### Adjustment of the Poisson's ratio of Al4SbAs3 (P-43m) by variation of share of Al replaced by Ga

For Al4SbAs3 (P-43m), the share of Al replaced by Ga was sought at which the Poisson's ratio equals 0.2388 to within 0.0010, using UPET 0.3.1 with PET-OMat-S. Runs can be carried out at 0, 25, 50, 75 and 100 % and at no other settings.

An initial calculation at 75 % resulted in 0.2348. A value below the target was obtained, and one run alone gives no direction, so 100 % was tried next, with the result 0.2332.

The step was in the wrong direction. A run at 50 %, on the other side, resulted in 0.2388. This is within the tolerance of the target, and the search was ended after three runs.